Using PBEsol in VASP 6.6.1, we searched for the strain along [0001] under uniaxial stress giving a uniaxial stress of 6.308 GPa for FeCoNi (P3m1), to within 0.700 GPa. The available runs covered -2, -1, +1 and +2 % and no other settings.

Starting at -1 %, we obtained -3.380 GPa.

The result so far was too low. It is known that more stretching needs more tensile stress, so +2 % was chosen next and gave 6.678 GPa. The value was within the tolerance, which ended the search.